Screening crystals that contain potassium by bulk modulus

I searched 12 crystals that contain potassium for a bulk modulus of 49.0 GPa, allowing 4.0 GPa. The calculations were made with MACE-MPA-0 in MACE 0.3.16, one candidate after another.

The table below lists the volume per atom of each candidate, as known from earlier calculations.

```
candidate           volume per atom (Å³)
KNa2AgO2 (I4mm)                   19.207
KLi2AuO2 (Ama2)                   15.599
KTi2PC (P4mm)                     21.505
KLi2CuO2 (I4mm)                   13.562
K3Ta2NbO9 (P4/mmm)                13.177
RbKSnI6 (Pc)                      45.580
K2TaBiO6 (Amm2)                   14.498
RbK3Sn2I12 (P1)                   45.153
KNa2PS4 (I-42m)                   25.676
K3NaTe2O6 (P-3)                   19.222
KGaO2 (R-3m)                      12.548
KNaLi6Pb2O8 (P1)                  12.582
```

The search was guided by a trend seen in earlier results for crystals that contain potassium, namely that a larger volume per atom mostly comes with a lower bulk modulus. The first candidate was KGaO2, for which the bulk modulus came out as 103.5 GPa. Since this exceeds the target, I turned to a crystal with a larger volume per atom, namely KNa2PS4 (25.676 Å³), and obtained 23.0 GPa. From a linear estimate through the last two results, a volume per atom of about 21.436 Å³ would be needed. The nearest candidate left was KTi2PC, at 21.505 Å³, giving 48.6 GPa. This is the crystal sought. The search took three runs in total.